Calculations with PBE in VASP 6.6.1 are used to find the thickness of a film with (10-10) faces at which CdSe (wurtzite) has an electron affinity of 4.552 eV, within 0.040 eV. Runs are available only at the following settings: 3.8, 7.6, 11.4 and 15.2 Å.

The search starts at 7.6 Å, where the result is 4.395 eV.

Too low, but a single run cannot show which way to move. The second run, at 3.8 Å, yields 3.946 eV.

The direction was wrong. A run at 15.2 Å, on the opposite side, gives 4.698 eV.

The target lies between the results at 7.6 Å and 15.2 Å, so the next run is at 11.4 Å, between them. It gives 4.573 eV.

With this result inside the tolerance, the workflow finishes after four runs.